For BP (P6_422), we looked for the isotropic strain at which the pressure was 7.2 GPa, give or take 0.9 GPa. We ran PBEsol in the unnamed code at one setting after another. We could only run calculations at -1.32, -0.7, +0.51 and +2.32 %, so we limited the search to these settings.

Our first run was at +0.51 %. It gave -2.7 GPa. At this point the value was too low. We knew that compressing the lattice raises the pressure, so we chose -0.7 % as the next setting, on the side that this pointed to. It gave 4.0 GPa.

We drew a straight line through the last two results. It crossed the target at about -1.28 %, so we ran the nearest available setting, -1.32 %, and got 7.8 GPa. This met the target of 7.2 GPa within the tolerance, so we stopped.